Which strain along [100] under uniaxial stress gives NbMo3S8 (Imm2) the mean nearest-neighbour distance I wanted

To find the strain along [100] under uniaxial stress that brings the mean nearest-neighbour distance of NbMo3S8 (Imm2) to 2.435 Å (within 0.001 Å), I ran a series of GFN1-xTB calculations in tblite 0.8.0. Keep in mind that I can only compute at -2.4, -1.6, -0.8 and 0 %.

I started at 0 % and got 2.444 Å. The result so far is too high, and stretching a crystal usually moves its atoms apart. That points to −0.8 %, and the run there gave 2.441 Å.

Fitting a straight line to the last two points puts the target near −2.40 %, so I ran the closest available setting, −2.4 %, and got 2.435 Å. This is close enough to 2.435 Å, so no further runs were needed.

Here are all the runs I just described, in the order I made them:

```
strain (%),mean nearest-neighbour distance (Å)
0,2.444
-0.8,2.441
-2.4,2.435
```